At which strain along [0001] under uniaxial stress does the volume per atom of GaBAs2 (R3m) reach 18.06 Å³, within 0.03 Å³? This is answered by calculations with PBEsol in VASP 6.6.1. Calculations are available only at the following settings: -1.5, 0, +1.5 and +3 %.

Run 1 is made at +3 %. It gives 18.34 Å³. Because stretching a crystal usually gives it more volume, a result that is too high tells us which side to search next. The protocol takes 0 % and obtains 17.99 Å³. With the target between the values at 0 % and +3 %, the next setting is +1.5 %, which lies between them. The result is 18.16 Å³. Settings 0 % and +1.5 % are adjacent, and their results enclose the target of 18.06 Å³. Both miss it by more than the tolerance. The best available choice is 0 %, which gives 17.99 Å³. A straight line between the two points crosses the target near +0.6 %.